Goal: find the share of Nb replaced by W at which the lattice parameter a of Nb4C3N (P-6m2) is 5.9849 Å, give or take 0.0040 Å. The calculations are done with r2SCAN in VASP. The available settings are 0, 8.33, 12.5 and 25 %, and no others can be run.

The first run, at 12.5 %, gives 6.0221 Å.
The value is too high, but one run does not show the direction. We try 0 % next and get 6.0613 Å.
A linear estimate from the last two runs gives about 24.4 %. The nearest setting we can use is 25 %, and it gives 5.9854 Å.
This falls inside the tolerance, so the search is finished.